Question: at which biaxial strain in the (001) plane does the minimum optical phonon frequency of ScAl2GaN4 (Pm) reach 142.3 cm⁻¹, within 1.0 cm⁻¹? Calculations with PBE in VASP answer it. We can run at -1.6, -0.8, 0, +0.8 and +1.6 % only.

The search starts at 0 %, which gives 147.1 cm⁻¹. Too high. One run gives no direction, so the second is at +0.8 %, giving 151.9 cm⁻¹. Drawing a straight line through the last two results puts the target near −0.80 %. The closest available setting is −0.8 %, which gives 141.6 cm⁻¹. That is close enough to the target of 142.3 cm⁻¹, and the search stops after three runs.